**Biaxial strain in the (001) plane as a control on the density of ThPt2Ge2 (P4/nmm)**

For ThPt2Ge2 (P4/nmm), the goal is a density of 13.23 g/cm³ within 0.01 g/cm³, and the biaxial strain in the (001) plane that gives it is sought through PET-OMat-S calculations in UPET. Runs are possible at -1, 0, +1 and +2 % only, so the answer has to be one of these settings.

At 0 %, the first run yields 13.15 g/cm³. The value so far is too low. Since stretching a crystal usually lowers its density, the next setting is -1 %, which gives 13.23 g/cm³. This is within the tolerance, and the search ends after two runs.